**Which of the crystals of three elements has the wanted minimum direct gap**

The task is to find, among 14 crystals of three elements, one whose minimum direct gap is 2.0 eV to within 0.1 eV. Each candidate is calculated separately with HSE06 in VASP 6.6.1. The geometry of each crystal was taken from a previous relaxation with r2SCAN+D3(BJ).

We already know the mean atomic mass of each candidate. The values are these:

| candidate | mean atomic mass (u) |
|---|---|
| ZrSeS (P3m1) | 67.4 |
| SnSeS (Cm) | 76.6 |
| MgZrO3 (P4mm) | 32.7 |
| ZrSeS (P-3m1) | 67.4 |
| AlB2N3 (R32) | 15.1 |
| Bi2Sb4Te9 (P-3m1) | 136.9 |
| In4Se3S (P3m1) | 91.0 |
| MgSn3O4 (I4mm) | 55.6 |
| ZnHgSe2 (P-3m1) | 106.0 |
| Sb4Te5Se (Cm) | 120.4 |
| HfPtS4 (P2/m) | 83.6 |
| Sb2Te2Se (R3m) | 115.5 |
| Bi4Sb2Te9 (C2/m) | 148.5 |
| BiSCl (Pnma) | 92.2 |

Earlier results for crystals of three elements show that those with a higher mean atomic mass mostly have a smaller minimum direct gap. This guides the choice.

1. The first candidate is MgZrO3, with a minimum direct gap of 4.1 eV.
2. Too high. A higher mean atomic mass should help, so the next candidate is ZnHgSe2, with a mean atomic mass of 106.0 u. It gives 1.3 eV.
3. From a straight line through the two latest results, we expect the target near a mean atomic mass of 87.7 u. The nearest remaining candidate is In4Se3S, with 91.0 u, which gives 1.2 eV.
4. The rule of thumb fails for In4Se3S, whose result moved away from the target. So the mean atomic mass is not the whole story. We continue the search. Since the value is too low, we choose ZrSeS (P3m1), whose mean atomic mass is lower, at 67.4 u. Its result is 2.1 eV.

The search is therefore complete after four runs, and this crystal is the answer.